### Crystals of four elements: screening for a given Young's modulus

This page records a search among 10 crystals of four elements for a Young's modulus of 50.2 GPa (tolerance 6.0 GPa). Calculations were done one by one with MACE-MPA-0+D3(BJ) in MACE.

For each candidate, the formation energy from earlier calculations is as follows.

| candidate | structure | formation energy (eV/atom) |
|---|---|---|
| Li4Sn2S5O | Cm | -1.134 |
| Y2TaNbO8 | P2 | -3.398 |
| Li2NbBiO6 | R-3 | -2.030 |
| NaAg3C2O6 | P-3m1 | -1.088 |
| SrAgPO4 | Cmcm | -2.369 |
| Li2AlGaO4 | Pc | -2.581 |
| InAgI2Br2 | P2/m | -0.808 |
| TiZnAs2S8 | C2 | -0.450 |
| Mg2ZnCd2S5 | Imm2 | -1.039 |
| In5SbAs2P2 | R3m | -0.128 |

Earlier results for crystals of four elements show that those with a higher formation energy mostly have a lower Young's modulus. I used this to guide the choice.

The first candidate is Li2NbBiO6, and its Young's modulus comes out as 175.6 GPa.

Above the target, so I went to a higher formation energy. In5SbAs2P2 (-0.128 eV/atom) gives 54.2 GPa.

That matches the target of 50.2 GPa within the tolerance, so this crystal is the one, found after two runs.